# Tuning the minimum direct gap of CdGe2SnO7 (C2) by biaxial strain in the (001) plane

Using VASP with r2SCAN, we change the biaxial strain in the (001) plane for CdGe2SnO7 (C2) until its minimum direct gap lies within 0.007 eV of 2.853 eV. Only -2.4, -1.6, -0.8 and 0 % are available as settings for the runs.

The run at 0 % comes first and returns 2.724 eV. An extreme setting was tried first. Its result falls short of the target, which leaves settings on one side only. Next: -0.8 %, with 2.775 eV. The change helped but was not enough. At -2.4 %, further along, the result is 2.856 eV. The result is close enough to 2.853 eV, and the search ends here. Exactly 2.853 eV would require about -2.341 %, by interpolation between the runs.